**Adjusting share of Ag replaced by Li to reach a target band gap for AgCl (rock salt)**

Search over share of Ag replaced by Li for AgCl (rock salt): the band gap should come to 0.75 eV within 0.08 eV. Calculations: PBEsol, VASP. Runs are limited to 0, 25, 50, 75 and 100 %.

Initial setting 75 % gives 1.53 eV. This is too high, but one point gives no direction. Trying 100 %, which gives 6.37 eV. The step went the wrong way, so the next run is at 50 %. Result: 1.17 eV. Still short of the target. Going further, to 25 %, gives 0.91 eV. From a linear estimate, the target lies at about 10 %. Running the nearest setting, 0 %: 0.72 eV. That lies close enough to the target of 0.75 eV, and the search stops here after five runs.